# Choosing from films that contain aluminium on the basis of electron affinity

This entry seeks a crystal with an electron affinity of 3.380 eV, within 0.080 eV, among 10 films that contain aluminium. Each candidate is calculated in turn with HSE06@PBE, using GPAW. The crystal structures had previously been relaxed with LDA. Values of the band gap from earlier calculations are given for each candidate in the table below.

```
candidate	crystal structure	film	band gap (eV)
Al3As2P(100)	I-4m2	9.9 Å	1.458
Al2Ga3P5(010)	Cm	7.7 Å	2.028
AlIn3As4(010)	Cm	8.4 Å	1.712
LuAl3O6(0001)	–	9 Å, Lu at the surface	2.130
Al2Ga2In2As5P(11-20)	–	8 Å, P at the surface	1.737
Al2Ga2In2As5N(11-20)	–	8 Å, N at the surface	1.551
Al2In2As3P(010)	Cm	10.2 Å	1.453
Al2GaP3(11-20)	P3m1	7.7 Å	2.032
Al2AsP(11-20)	P3m1	5.9 Å	1.800
Li3AlGa2O6(100)	C2/m	4.3 Å	3.923
```

In earlier results for films that contain aluminium, those with a larger band gap have mostly shown a smaller electron affinity. The search makes use of this.

1. The search begins with Al2AsP(11-20), which gives 4.211 eV.
2. The value lies above the target, so Al2GaP3(11-20), whose band gap of 2.032 eV is larger, is calculated next, giving 4.067 eV.
3. The result exceeds the target. The next candidate is therefore LuAl3O6(0001), whose band gap is larger at 2.130 eV, and it yields 1.215 eV.

The search ended without a match. On the results so far and the rule that guided the search, the wanted crystal should have a band gap between 2.032 eV and 2.130 eV, but none of the untried candidates falls within that range. The closest result was that of Al2GaP3(11-20), at 4.067 eV.